Here the search runs over crystals, not settings: 14 crystals of three elements, each calculated in turn with WC in SIESTA, until one has a mean nearest-neighbour distance of 2.24 Å within 0.05 Å. For guidance we use the mean atomic mass, which is known for all candidates:

| candidate | mean atomic mass (u) |
|---|---|
| ZnGeH6 (R-3) | 18.0 |
| KNa2Cl3 (Immm) | 31.9 |
| Mg2PtPb (P6_3/mmc) | 112.7 |
| Cd3PbTe4 (P-43m) | 131.9 |
| Mn3CoB4 (Pm) | 33.4 |
| CuAuO2 (R-3m) | 73.1 |
| CsSnCl3 (cubic perovskite) | 71.6 |
| Ga3Sb2P (Imm2) | 80.6 |
| Sc3InN4 (R-3m) | 38.2 |
| ZrCdN2 (R-3m) | 57.9 |
| MgGeH6 (R-3) | 12.9 |
| Hf2InC (P6_3/mmc) | 121.0 |
| SnSiO4 (I4_1/amd) | 35.1 |
| Ge6TeSe5 (C2/m) | 79.9 |

In earlier results for crystals of three elements, the mean nearest-neighbour distance mostly rises with the mean atomic mass, so a higher mean atomic mass points to a larger mean nearest-neighbour distance. This guides our choice.

1. We start with Ge6TeSe5. Its mean nearest-neighbour distance comes out as 2.78 Å.
2. That is too high, so the next crystal should have a lower mean atomic mass: SnSiO4, with 35.1 u. It gives 1.72 Å.
3. From the last two results, a linear estimate gives a mean atomic mass of about 57.1 u. We take ZrCdN2, the nearest remaining crystal at 57.9 u, and get 2.29 Å.

That is close enough to the target of 2.24 Å, so this crystal is the answer.